This workflow looks for the biaxial strain in its plane that brings the mean nearest-neighbour distance of GeSb2S4 (single layer) to 2.6383 Å, allowing a deviation of 0.0007 Å, and answers the question with PBEsol calculations in GPAW. No runs can be made between the listed settings, which are -1, -0.5, 0, +0.5 and +1 %.

The initial run is made at +0.5 % and returns 2.6347 Å. The latest result is too low. The next setting is taken from the side indicated by the fact that stretching a crystal usually moves its atoms apart, so the search proceeds to +1 %, where the value is 2.6379 Å. This meets the target within the allowed tolerance, and the search ends with two runs in total.